Target: a mean nearest-neighbour distance of 1.9415 Å for NaLi7O4 (Cm), within 0.0006 Å. Setting to vary: biaxial strain in the (010) plane. Each value is calculated with PBEsol in Quantum ESPRESSO. Only -0.5, 0, +0.5 and +1 % can be used as settings.

The first run is at 0 %. It gives 1.9458 Å. So far the value is too high. Physics helps here: stretching a crystal usually moves its atoms apart. The next run therefore uses −0.5 % and gives 1.9417 Å. That is close enough to 1.9415 Å. We stop here.